For Co2Ni3Cu3 (P4mm), which biaxial strain in the (110) plane gives a volume per atom of 11.410 Å³ within 0.010 Å³? Calculations with EAM in LAMMPS 22 Jul 2025 answer this. We can run at -1, 0, +1 and +2 % and at no other setting.

We begin at 0 % and get 11.320 Å³.

It is known that stretching a crystal usually gives it more volume. The value is too low, so +1 % is the next setting. It gives 11.405 Å³. That meets the target of 11.410 Å³ within the tolerance. No further runs are needed.